The question addressed here is the biaxial strain in the (0001) plane needed for the minimum direct gap of ZnSnO3 (R3m) to reach 0.46 eV within 0.02 eV. It is answered by r2SCAN+rVV10 calculations run in VASP. Calculations are available only at -1.2, 0, +1.2 and +2.4 %.

The search starts at 0 %, where the result is 0.38 eV. The value falls short of the target, but one run alone does not reveal the direction to go. A second run at +2.4 % gives 0.51 eV. From a linear estimate through the last two points, the target lies at about +1.5 %. The next run therefore uses +1.2 % and gives 0.47 eV. This meets the target 0.46 eV within the tolerance, and no further run is needed.